Finding the pressure that gives Mg10GeBi (C2) its wanted lattice parameter a

This search asks at which pressure Mg10GeBi (C2) reaches a lattice parameter a of 10.72 Å, within 0.02 Å. SIESTA with PBEsol supplies the values. The available runs use 0, 1.5, 3 and 4.5 GPa, and nothing lies in between.

The first run, at 0 GPa, gives 10.94 Å. The current result is too high. Since pressure usually shortens the lattice parameters, the next run moves to 3 GPa, which gives 10.71 Å. The result falls within the tolerance, which completes the search. Between the runs, the value would equal 10.72 Å exactly at about 2.87 GPa.